This search looks for the biaxial strain in the (001) plane that brings the volume per atom of Ga5As4P (I-4) to 23.322 Å³, to within 0.040 Å³, using PBE calculations in Quantum ESPRESSO 7.5. Calculations can be performed at -1.5, -0.75, 0, +0.75 and +1.5 % only.

The search starts at 0 %, where the result is 23.118 Å³. It is known that stretching a crystal usually gives it more volume. As the value so far is too low, +1.5 % is the appropriate next setting. It yields 23.515 Å³. A straight line through the last two runs reaches the target at about +0.77 %. The nearest available setting is +0.75 %, which gives 23.319 Å³. The target of 23.322 Å³ is met within the tolerance after three runs.